The question is at which strain along [1-100] under uniaxial stress the transverse strain of GaSe (R3m) reaches −0.52 %, within 0.05 %. Calculations with rVV10 in the unnamed code are used to answer it. The accessible settings are limited to -2, -1, +1 and +2 %, and the answer is therefore confined to these values.

The series began at +1 %, with a result of −0.25 %. It is known that a crystal that is stretched in one direction usually shrinks across it. As the present value is too high, the search moved to +2 %, which gave −0.49 %. The target is thus met within the tolerance, and the search concludes.